Share of Zn replaced by Mg needed for a chosen Poisson's ratio in ZnTe (zinc blende)

For ZnTe (zinc blende), I need the share of Zn replaced by Mg that brings the Poisson's ratio to 0.3337, within 0.0030. The runs use PBEsol in Quantum ESPRESSO 7.5. I have no settings other than 0, 25, 50, 75 and 100 % to work with.

At 100 % the result is 0.3555. I started at one end of the available settings and the value was too high. Every remaining setting lies on one side. With 75 % the value is 0.3458.

A straight line through the last two runs reaches the target at about 44 %. The nearest setting available is 50 %, which gives 0.3344. That is within the tolerance, so I stop here.